Target: an ionisation energy of 5.54 eV for BP (zinc blende), within 0.01 eV. Setting varied: thickness of a film with (110) faces. Each run is calculated with PBEsol in Quantum ESPRESSO 7.5. Runs are available only at the following settings: 6.4, 11.2, 16 and 20.8 Å.

The initial run is made at 16 Å and gives 5.48 eV. The result lies below the target. To find the direction, a second run at 6.4 Å is needed, and it gives 5.76 eV.

The results at 6.4 Å and 16 Å lie on either side of the target. A run at 11.2 Å, in between, gives 5.54 eV. With this result inside the tolerance, the workflow finishes after three runs.